### The Debye temperature across crystals of space group Pmm2 and the search for a target value

Goal: a Debye temperature of 268.4 K, within 5.0 K, among 10 crystals of space group Pmm2. Method: PET-MAD-S 1.6+D3(BJ) in UPET 0.3.1, applied to one candidate after another.

We already know the mean atomic mass of every candidate. It is listed below:

| candidate | mean atomic mass (u) |
|---|---|
| Ga3In3Sb2As2P2 | 84 |
| Mg3HgSe2S2 | 62 |
| AlInAsP | 62 |
| Be3HgSe2S2 | 56 |
| Zn2Cd2SeS3 | 66 |
| Al3InSbAsP2 | 57 |
| Al4As3P | 45 |
| AlGaIn2P4 | 56 |
| Cd3HgSe2S2 | 95 |
| In6Sb2As3P | 99 |

Earlier results on crystals of space group Pmm2 help here. Where the mean atomic mass is higher, the Debye temperature is mostly lower. The next candidate is chosen on this basis. The search begins with Al4As3P, which gives 413.2 K. The last result is too high. So the next candidate has a higher mean atomic mass: Ga3In3Sb2As2P2, at 84 u. It gives 266.7 K. This is the crystal we were looking for. Its result matches the target, 268.4 K.